Sought: a crystal, out of 11 crystals that contain tin, whose minimum direct gap is within 0.1 eV of 2.7 eV. Method: LDA. Program: GPAW 26.7.0. One candidate per run.

The candidates and their volume per atom, taken from earlier calculations:

| candidate | structure | volume per atom (Å³) |
|---|---|---|
| Si7Sn | P-4m2 | 21.22 |
| ZrSnPb2O6 | Fm-3m | 13.36 |
| BeSnS2 | P3m1 | 20.80 |
| Ca2TiSnO6 | I4/m | 11.42 |
| ZnSnSe2 | R3m | 25.33 |
| Mg2SnO4 | spinel | 10.88 |
| MgCdSn2P4 | I-4 | 24.19 |
| SnSO | P2_13 | 15.16 |
| SiSnCO6 | P2 | 12.46 |
| Si3Ge4Sn | P-43m | 22.45 |
| KSnAs | P6_3mc | 29.43 |

In earlier results for crystals that contain tin, volume per atom and minimum direct gap mostly move in opposite directions, with a larger volume per atom corresponding to a smaller minimum direct gap. Candidates are chosen accordingly.

1. Starting with ZnSnSe2 gives 0.6 eV.
2. Below target, so the next choice is ZrSnPb2O6, with a smaller volume per atom of 13.36 Å³. It yields 2.5 eV.
3. From the last two results, a linear estimate places the target at a volume per atom of about 12.10 Å³. The candidate nearest to this is SiSnCO6, with a volume per atom of 12.46 Å³. It gives 2.8 eV.

This is within the tolerance of the target, so this crystal is the one sought.